Calculations with LAK, performed in VASP, are used to find the biaxial strain in the (0001) plane that brings the density of SiGe (P-3m1) to 3.580 g/cm³ within 0.010 g/cm³. Runs are possible at 0, +1.5, +3 and +4.5 % only, and no other settings were considered.

The search is started at +1.5 %, which yields 3.676 g/cm³.

It is known that stretching a crystal usually lowers its density. With the value so far too high, +3 % was therefore calculated next, giving 3.579 g/cm³. The target value, 3.580 g/cm³, is thus reached within the tolerance, and the search was stopped.